Search over the isotropic strain for Ag (hcp), target energy above the undeformed crystal 208 meV/atom, tolerance 10 meV/atom. Method PBEsol, program unnamed. Available settings for the runs: -5.71, -5.69, -5.34, -1.53 and -0.53 %. No other values can be run.

Starting at -5.69 %, the result is 236 meV/atom.
Current value: too high. Since the energy rises as the crystal is deformed further, the next setting is -5.34 %. Result: 204 meV/atom.
The target was 208 meV/atom, and this result is within tolerance. Done.